At what pressure does the density of Zr3HfSe8 (P-43m) come to 6.52 g/cm³, within 0.01 g/cm³? Calculations with GFN1-xTB in tblite will settle this. We should keep in mind that runs can only be made at the following settings: 0, 0.5, 1 and 2 GPa.

A first run at 0 GPa yields 6.33 g/cm³. The value so far is too low. Since pressure raises the density, the next setting should lie on the side this indicates, and so we take 0.5 GPa, which gives 6.38 g/cm³.

Treating the last two runs as lying on a straight line, the target falls at about 1.90 GPa. At 2 GPa, the nearest available setting, we find 6.52 g/cm³. That meets the tolerance, and we can stop after three runs.